Selecting one of the crystals of space group C2/c by its band gap

The problem is to find which of 10 crystals of space group C2/c has a band gap of 6.19 eV, within 0.20 eV. The band gap is calculated with HSE06@PBE in GPAW 26.7.0, for one candidate at a time. The structures on which these results rest had been relaxed with PBEsol beforehand.

The table below gives the mean atomic mass of every candidate, which is known beforehand.

```
candidate  mean atomic mass (u)
CsGaTe2                   114.5
LaB3O6                     26.7
LiAuO2                     59.0
MgSe2O5                    32.8
HfSiO4                     45.1
Pb2TeO5                    77.7
K2HfF6                     41.2
Sn2TeO5                    55.6
SiGe                       50.4
Y2InN3                     55.8
```

Among crystals of space group C2/c, a higher mean atomic mass has mostly gone together with a smaller band gap in earlier results. We use this tendency to choose among the candidates.

Starting with K2HfF6, we obtain 9.12 eV. As the result is too high, we proceed to LiAuO2, whose mean atomic mass of 59.0 u is higher. The calculation gives 2.94 eV. From a linear estimate based on the last two results, the target should lie at a mean atomic mass of about 49.6 u. The nearest candidate left is SiGe (50.4 u), which gives 1.05 eV. The result for SiGe has moved away from the target, contrary to the rule of thumb. Evidently the mean atomic mass is not all that determines the outcome. The search continues. Since the value is too low, the next candidate should have a lower mean atomic mass. We choose HfSiO4 (45.1 u), which gives 6.07 eV. This crystal is therefore the one sought, and the search ends here.